We ask which of 13 crystals that contain aluminium has a band gap of 2.946 eV, within 0.100 eV, and calculate the band gap one candidate at a time with AM05 in Quantum ESPRESSO 7.5. Before these calculations, we relax the crystal structures with PBEsol.

The following table lists the mean atomic mass, known beforehand for every candidate.

| candidate | mean atomic mass (u) |
|---|---|
| Sc2Al3GaN6 (Cm) | 27.05 |
| Al6PtRh4Ir (P4/mmm) | 80.07 |
| AlSb (wurtzite) | 74.37 |
| Al2GaInN4 (P4/mmm) | 36.82 |
| AlGa5As6 (Cm) | 68.76 |
| NaAl2AgSe4 (I-4) | 62.59 |
| AlCuSe2 (Pmn2_1) | 62.12 |
| AlGa3P4 (R3m) | 45.01 |
| TiAl3 (I4/mmm) | 32.20 |
| Al6CoPtRh4 (P4/mmm) | 68.96 |
| Al4Ni3Rh (P4/mmm) | 48.36 |
| YAl2GaO6 (R32) | 30.86 |
| Y5AlN6 (P-6m2) | 46.30 |

The choice follows a trend in earlier results for crystals that contain aluminium: a higher mean atomic mass usually comes with a smaller band gap.

The search starts with AlCuSe2 and yields 0.000 eV.

Since the value lies below the target, we choose a lower mean atomic mass and calculate Sc2Al3GaN6 (27.05 u), which gives 2.943 eV.

The search therefore ends with this crystal after two runs.